The question for InAlN2 (P-4m2) is at which pressure its volume per atom reaches 12.554 Å³, within 0.020 Å³. We are answering it with PBEsol calculations in VASP. Runs are only possible at 0, 1.5, 3 and 6 GPa.

At 0 GPa, the starting point, the result is 12.770 Å³. So far the result is too high. Since pressure lowers the volume per atom, we moved to 3 GPa next, and that gave 12.550 Å³. That result falls inside the tolerance, which completes the search. If we interpolate between the runs, a value of exactly 12.554 Å³ corresponds to about 2.95 GPa.